Which of 15 crystals of space group R3m that contain palladium has an elastic constant C13 of 130.40 GPa, within 3.00 GPa? To answer this, we calculate the elastic constant C13 of one candidate after another with PET-OMat-S in UPET. For each candidate, the mean nearest-neighbour distance has already been calculated. The table gives these values.

```
candidate    mean nearest-neighbour distance (Å)
V2NiPdSi2                                 2.3927
Fe2CoPd                                   2.5169
Mn2CdPdSb2                                2.7069
Y2Pd2BiSb                                 2.8558
Mn2CoPdSb2                                2.5393
In3Au2Pd                                  2.7624
InPd2BiSb2                                2.8318
Ni2PdPt                                   2.5305
LaCu4Pd                                   2.6493
CoNiPdIrSi8                               2.3720
FeCo2Pd2                                  2.5399
Mn2NiPdSb2                                2.5826
FeNiPdPt                                  2.5589
Li4In2CoPd                                2.6740
Ti2AlPd2P                                 2.5440
```

Among crystals of space group R3m that contain palladium, a larger mean nearest-neighbour distance has mostly gone together with a lower elastic constant C13 in earlier results. We use this tendency to choose among the candidates.

The search starts at In3Au2Pd, whose calculated elastic constant C13 is 63.07 GPa. Since the value is too low, the next candidate should have a smaller mean nearest-neighbour distance. We choose Ni2PdPt (2.5305 Å), which gives 125.20 GPa. From a linear estimate based on the last two results, the target should lie at a mean nearest-neighbour distance of about 2.5111 Å. The nearest candidate left is Fe2CoPd (2.5169 Å), which gives 129.35 GPa. The result matches the target of 130.40 GPa within the tolerance, so this is the crystal we were looking for.